# Finding the share of Ti replaced by Ge that gives TiO2 (P6_3/mmc) the wanted lattice parameter a

Goal: find the share of Ti replaced by Ge that brings the lattice parameter a of TiO2 (P6_3/mmc) to 5.614 Å within 0.010 Å, using PBEsol calculations in VASP 6.6.1. For this check, calculations are possible at 0, 25, 50, 75 and 100 % only, and I cannot add intermediate settings.

My first setting was 25 %, which gives 5.830 Å. That is too high, and one run does not tell me which direction to go, so I tried 75 % next. It gives 5.679 Å.

The straight line through the last two results meets the target at about 97 %. At 100 %, the closest setting, the result is 5.614 Å. That is within tolerance, so I stopped there.